Tuning the band gap of WO3 (P2_1/c) by biaxial strain in the (001) plane

The task is to determine the biaxial strain in the (001) plane that brings the band gap of WO3 (P2_1/c) to 1.24 eV, allowing a deviation of 0.01 eV. Each run is a PBE calculation in VASP. Consider only 0, +1.5, +3 and +4.5 %, since runs at any other setting are not possible here.

At 0 %, the calculation yields 1.21 eV. The first value is too low, and it was obtained at an end of the range. Only one direction is left. Setting +3 % gives 1.33 eV. Between 0 % and +3 % the value passes the target, so the next setting is +1.5 %. The result is 1.24 eV. This lies within the tolerance, and the search ends.